## Crystals that contain barium: selection by bulk modulus

Which of 11 crystals that contain barium has a bulk modulus of 155 GPa, within 6 GPa? Candidates are run in turn with PBEsol in VASP 6.6.1.

The formation energy of each candidate is known from earlier calculations and is listed below.

<table>
<tr><th>candidate</th><th>structure</th><th>formation energy (eV/atom)</th></tr>
<tr><td>Ba2AlGaSi2H2</td><td>Cm</td><td>-0.49</td></tr>
<tr><td>BaCaTi2O6</td><td>Fm-3m</td><td>-3.20</td></tr>
<tr><td>BaPbH6</td><td>R-3m</td><td>0.14</td></tr>
<tr><td>BaNaTi2O6</td><td>P4/mmm</td><td>-2.78</td></tr>
<tr><td>BaPb3Te4</td><td>Pm-3m</td><td>-0.68</td></tr>
<tr><td>Ba2FeWO6</td><td>Fm-3m</td><td>-2.49</td></tr>
<tr><td>BaMg3O4</td><td>Pm-3m</td><td>-2.15</td></tr>
<tr><td>Ba2BrClF2</td><td>P2_1/m</td><td>-3.28</td></tr>
<tr><td>BaHf2SnO6</td><td>Pmm2</td><td>-3.06</td></tr>
<tr><td>BaCaNb2O6</td><td>Fm-3m</td><td>-2.93</td></tr>
<tr><td>BaNaTa2O6</td><td>P4/mmm</td><td>-2.89</td></tr>
</table>

In earlier results for crystals that contain barium, formation energies and bulk moduli mostly moved in opposite directions: a higher formation energy, a lower bulk modulus. This trend guides the selection here. Starting with BaMg3O4, the calculated bulk modulus is 111 GPa. The result is too low. BaCaNb2O6, with a lower formation energy (-2.93 eV/atom), follows and gives 190 GPa. The last two results, joined by a straight line, point to a formation energy of roughly -2.58 eV/atom. Next: Ba2FeWO6 (-2.49 eV/atom), result 153 GPa. The value agrees with 155 GPa within tolerance, which identifies this crystal as the one being searched for.